We determine the biaxial strain in the (001) plane at which the minimum direct gap of LaInO3 (Pnma) reaches 2.66 eV to within 0.01 eV, using PBE calculations in Quantum ESPRESSO 7.5. The search is restricted to the discrete settings -1, 0, +1 and +2 %.

An initial run at -1 % yields 2.80 eV. With the extreme setting yielding an excessive value in the first run, the remaining candidates all lie on a single side. The subsequent calculation at +1 % returns 2.66 eV. Agreement with 2.66 eV is thus achieved within the tolerance, concluding the search after two runs.